Of 15 crystals of space group I4/mmm, which reaches a volume per atom of 11.3 Å³, within 0.8 Å³? Calculations with SevenNet-l3i5 in SevenNet answer this, one candidate at a time. For all candidates the mean atomic mass is known and listed below.

```
candidate,mean atomic mass (u)
Sn,119
ZrAl3,43
BaFe2As2,80
SiGe2SnPb8,162
CoNi4Si10,38
MnPd3,94
TaNbAl2Pb4O12,67
Al3Mo,44
Cr2In,73
LaCo2C2,56
Co3NiSi8,38
Tl2Cd2CuO6,72
Ba4Sb2O,116
Sc4InN5,36
Hf2Au,185
```

Within crystals of space group I4/mmm, earlier results show mean atomic mass and volume per atom mostly rising together, a higher mean atomic mass with a larger volume per atom. This guides the search.

Starting with Ba4Sb2O gives a volume per atom of 37.5 Å³. Too high. Next is a crystal with a lower mean atomic mass: Sc4InN5, at 36 u. It gives 11.8 Å³. This is within the tolerance, and the search stops at this crystal after two runs.